Calculations with PBEsol in VASP 6.6.1 are used to find the biaxial strain in the (001) plane at which Ta2O5 (C2/c) has a minimum direct gap of 3.19 eV. A deviation of up to 0.01 eV is accepted. Only -1.2, 0, +1.2 and +2.4 % are possible as settings for the runs.

At 0 %, the first value is 3.29 eV. The value is too high. With only one run the direction is unknown, so the next run is at -1.2 %. It gives 3.37 eV. A linear estimate from the last two runs points to about +1.5 %. The closest setting on offer is +1.2 %. It gives 3.19 eV. This result is close enough to the target, so no further run is needed.

Below is a summary of all the runs, kept in the order in which they were done.

| strain (%) | minimum direct gap (eV) |
|---|---|
| 0 | 3.29 |
| -1.2 | 3.37 |
| 1.2 | 3.19 |